# NiSe (NiAs type): finding the pressure that gives the wanted density

Which pressure brings the density of NiSe (NiAs type) to 7.907 g/cm³, give or take 0.020 g/cm³? The calculations below, done with r2SCAN in GPAW, settle it. Settings other than 0, 2.5, 5 and 7.5 GPa could not be run, so only those values are covered.

I began at 0 GPa and got 7.508 g/cm³. Here the physics helps: pressure raises the density. With the current value too low, the search moves to 2.5 GPa, giving 7.652 g/cm³.

Drawing a straight line through the last two points puts the target near 6.9 GPa. At 7.5 GPa, the closest setting available, the result is 7.914 g/cm³. That is within tolerance of the target, so the search stops here.